Problem: which of 9 crystals that contain cadmium has a basal-plane Drude plasma energy of 5.31 eV, within 0.10 eV? We calculate the basal-plane Drude plasma energy one candidate at a time, with r2SCAN in the unnamed code. Before starting, we collect the Fermi velocity of each candidate. These results come from earlier calculations and appear in the table below.

```json
[
  {"candidate": "CdSi2", "structure": "CdI2 type", "mean Fermi velocity (×10⁵ m/s)": 11.65},
  {"candidate": "SrCdSi", "structure": "P-6m2", "mean Fermi velocity (×10⁵ m/s)": 4.34},
  {"candidate": "TiCd", "structure": "P4/nmm", "mean Fermi velocity (×10⁵ m/s)": 3.69},
  {"candidate": "Ti2Cd", "structure": "I4/mmm", "mean Fermi velocity (×10⁵ m/s)": 3.02},
  {"candidate": "La2CdCu", "structure": "P4/mmm", "mean Fermi velocity (×10⁵ m/s)": 3.63},
  {"candidate": "CdPd", "structure": "WC type", "mean Fermi velocity (×10⁵ m/s)": 8.65},
  {"candidate": "InCd2N", "structure": "R-3m", "mean Fermi velocity (×10⁵ m/s)": 5.37},
  {"candidate": "HfCd3", "structure": "I4/mmm", "mean Fermi velocity (×10⁵ m/s)": 4.87},
  {"candidate": "CdPt", "structure": "P4/mmm", "mean Fermi velocity (×10⁵ m/s)": 10.66}
]
```

Earlier results give us a guide for crystals that contain cadmium. The Fermi velocity and the basal-plane Drude plasma energy mostly rise together in them. So a higher Fermi velocity points to a higher basal-plane Drude plasma energy.

We start with Ti2Cd. The calculation gives 3.47 eV.

The result falls short of the target. The next candidate should have a higher Fermi velocity. We take CdPd, whose Fermi velocity is 8.65 ×10⁵ m/s, and obtain 6.52 eV.

The result exceeds the target. The next candidate should have a lower Fermi velocity. We take HfCd3, whose Fermi velocity is 4.87 ×10⁵ m/s, and obtain 4.71 eV.

The linear estimate gives a Fermi velocity of 6.12 ×10⁵ m/s. The best match left is InCd2N, at 5.37 ×10⁵ m/s. The calculation gives 5.38 eV.

We are done. The answer is InCd2N, with 5.38 eV. In total we made four runs.